The biaxial strain in the (11-20) plane at which Li2NbBiO6 (R-3) reaches a target minimum direct gap

We determine the biaxial strain in the (11-20) plane at which Li2NbBiO6 (R-3) has a minimum direct gap of 1.930 eV. The tolerance is 0.008 eV. Calculations use PBEsol as implemented in CP2K. Calculations are available only at -3, -2, -1 and 0 %.

We begin with −2 %, which gives 1.954 eV.

This is above the target. We probe a second setting, 0 %, to find the trend. The result is 1.858 eV.

The target lies between the results at −2 % and 0 %, so the next run is at −1 %, between the two. It gives 1.914 eV.

The closest result, 1.914 eV, comes from −1 %. It still lies outside the tolerance. The target of 1.930 eV lies between the results of the neighbouring settings −2 % and −1 %. A linear interpolation between them gives about −1.4 %. No setting therefore satisfies the target.